### Searching crystals that contain selenium for a target volume per atom

Among 16 crystals that contain selenium, which reaches a volume per atom of 23.58 Å³ to within 0.40 Å³? Calculations with CP2K at the LDA level, one crystal at a time, decide it. Listed below is the mean atomic mass of each candidate, already known:

| candidate | mean atomic mass (u) |
|---|---|
| Ga4SeS3 (Cm) | 56.76 |
| Sc3SbTe3Se3 (Pm) | 87.63 |
| Sn3Se2S (Cmmm) | 91.02 |
| Mg2SbSe2 (P6_3/mmc) | 65.66 |
| ZrSeS (P3m1) | 67.42 |
| Bi2Te2Se (C2/m) | 150.43 |
| GeBi2Te2Se2 (Imm2) | 129.10 |
| GaCuSe2 (I-42d) | 72.80 |
| Cd4TeSe3 (Cm) | 101.77 |
| Cd6Sn2TeSe7 (Pm) | 99.52 |
| Hg4Te3Se (P-4m2) | 158.02 |
| BiSbSe3 (Cm) | 113.53 |
| Hg5TeSeS3 (Imm2) | 130.57 |
| Cd3SeS2 (P3m1) | 80.05 |
| Hg4TeSe3 (P-43m) | 145.86 |
| ZnHg3Se4 (Amm2) | 122.88 |

Among crystals that contain selenium, a higher mean atomic mass has mostly gone with a larger volume per atom in earlier results. The choice follows this. We start with BiSbSe3, which gives 26.18 Å³. Above the target, hence Sc3SbTe3Se3 next, whose mean atomic mass of 87.63 u is lower. Result: 26.46 Å³. Contrary to the rule of thumb, Sc3SbTe3Se3 moved the result away from the target. The mean atomic mass alone does not decide, and the search continues. Since the value is too high, we pick Mg2SbSe2 with its lower mean atomic mass (65.66 u) and obtain 23.98 Å³. This lies close enough to the target of 23.58 Å³, which makes this crystal the answer.